Calculations with SOGGA in VASP 6.6.1 determine at which biaxial strain in the (001) plane the mean nearest-neighbour distance of CuInS2 (I-42d) reaches 2.339 Å, to within 0.001 Å. Calculations are available only at 0, +1, +2 and +3 %.

A first calculation at 0 % returns 2.324 Å. The value so far is too low. Since stretching a crystal usually moves its atoms apart, the next run uses +1 %, which gives 2.329 Å. A straight line through the two latest results meets the target near +3.0 %, so the next run uses +3 % and gives 2.339 Å. That result meets the target of 2.339 Å within the tolerance. The search stops after three runs.

The runs, in the order performed, are as follows.

| strain (%) | mean nearest-neighbour distance (Å) |
|---|---|
| 0 | 2.324 |
| 1 | 2.329 |
| 3 | 2.339 |